For Ta2O5 (C2/c), the biaxial strain in the (001) plane is adjusted until the minimum direct gap comes to 3.418 eV, within 0.006 eV. The minimum direct gap is calculated with AM05 in VASP. The structures used here come from an earlier relaxation with r2SCAN. Runs are available only at -1.5, -1, -0.5 and 0 %.

Starting at 0 %, the calculation gives 3.322 eV.

The starting setting was the most extreme one available. Its value fell short of the target. Settings on the far side do not exist, so the search moved the other way. With −1 %, the value is 3.416 eV. The search finished after two runs. The last result is within the tolerance.